The task: among 9 crystals of three elements, find a crystal with a volume per atom of 16.796 Å³, within 0.600 Å³. GPAW with PBEsol calculates one candidate after another.

The table below lists the mean atomic mass of each candidate, which is already known:

| candidate | structure | mean atomic mass (u) |
|---|---|---|
| In7BAs8 | Pmm2 | 88.37 |
| Ca2HgH6 | I4/mmm | 31.87 |
| HfTa3Si4 | Pm | 104.21 |
| LaScO3 | cubic perovskite | 46.37 |
| ScTaPd6 | P4/mmm | 108.05 |
| Ti2CN | P-3m1 | 30.44 |
| Zr3HfS8 | P-43m | 59.05 |
| Ba2PBr | R-3m | 96.38 |
| TiGeO3 | Amm2 | 33.70 |

To choose among the candidates, the search uses what earlier results show for crystals of three elements, namely that a higher mean atomic mass mostly comes with a larger volume per atom.

We begin with In7BAs8 and obtain 25.994 Å³. A lower mean atomic mass should bring the value down, so we try LaScO3 (46.37 u) and find 13.042 Å³. The last two points, on a straight line, place the target near a mean atomic mass of 58.54 u. We choose Zr3HfS8, whose mean atomic mass of 59.05 u comes closest, and obtain 19.916 Å³. The search ends here without a match. The results so far, together with the rule that guides the search, place the wanted crystal at a mean atomic mass between 46.37 u and 59.05 u, but none of the untried candidates falls in that range. The closest result is that of Zr3HfS8, at 19.916 Å³.